The question is at which biaxial strain in the (010) plane the mean nearest-neighbour distance of GaAl3N4 (Pm) reaches 1.879 Å, within 0.002 Å. I answered it with PBEsol calculations in VASP 6.6.1. At the moment the only settings I can compute are -2, -1, 0, +1 and +2 %.

I started at 0 %. That gives 1.897 Å. Right now the value is too high. Since stretching a crystal usually moves its atoms apart, I moved to -1 %. The value there is 1.888 Å. A linear estimate through the last two runs points to about -2.0 %. -2 % is the nearest setting available, and it gives 1.879 Å. That result meets the target within the tolerance. No further runs are needed.

I have put every run in the table below, in order.

| strain (%) | mean nearest-neighbour distance (Å) |
|---|---|
| 0 | 1.897 |
| -1 | 1.888 |
| -2 | 1.879 |